The task is to find the isotropic strain at which HfB2 (P6/mmm) has a shortest interatomic distance of 1.852 Å, to within 0.004 Å. Calculations with PBEsol, performed in the unnamed code, provide the answer. Only the settings -2.5, -2, -1.5, -1, -0.5, 0, +0.5, +1, +1.5, +2 and +3 % can be used in the calculations.

The run at 0 % serves as a starting point and gives 1.806 Å.

It is known that stretching the lattice lengthens the bonds. With the present value too low, the search therefore continues with +0.5 %, and the result is 1.815 Å.

A straight line through the last two runs reaches the target at about +2.56 %. The nearest available setting is +3 %, which gives 1.860 Å.

Since the results at +0.5 % and +3 % enclose the target, +1.5 % is chosen next. The value there is 1.833 Å.

As the target lies between the values found at +1.5 % and +3 %, the next calculation uses +2 %. It gives 1.842 Å.

The settings +2 % and +3 % are neighbours, and the target of 1.852 Å lies between their results, but neither result is within the tolerance. The closer of the two is +3 %, with 1.860 Å. A straight line between the two results reaches the target at about +2.56 %.